Finding a crystal with a wanted minimum direct gap among crystals that contain aluminium

Among 10 crystals that contain aluminium, one with a minimum direct gap of 3.003 eV, within 0.100 eV, is sought. Candidates are calculated one at a time with PBE0@PBE in GPAW. The structures used here had earlier been relaxed with r2SCAN. Each candidate comes with a known mean atomic mass:

\begin{tabular}{lrr}
\hline
candidate & structure & mean atomic mass (u) \\
\hline
TaAl2BiO8 & P2 & 47.66 \\
BaAl2B2O7 & R32 & 27.08 \\
AlInP2 & P-4m2 & 50.94 \\
AlGaInAs3 & Imm2 & 72.72 \\
Al2SbAs & R3m & 62.66 \\
AlInO3 & Imma & 37.96 \\
Al2InP3 & P3m1 & 43.62 \\
Al2InSb3 & Imm2 & 89.01 \\
Al3GaP4 & Cc & 34.32 \\
Ga3AlAs4 & P3m1 & 66.98 \\
\hline
\end{tabular}

Within crystals that contain aluminium, mean atomic mass and minimum direct gap mostly move in opposite directions in earlier results, with a higher mean atomic mass giving a smaller minimum direct gap. This guides which candidate comes next.

Ga3AlAs4 comes first. Its minimum direct gap is 2.091 eV.

That is too low, so a crystal with a lower mean atomic mass comes next: AlInP2, with 50.94 u. It gives 3.041 eV.

It is therefore the crystal that was sought, and no further candidates need checking.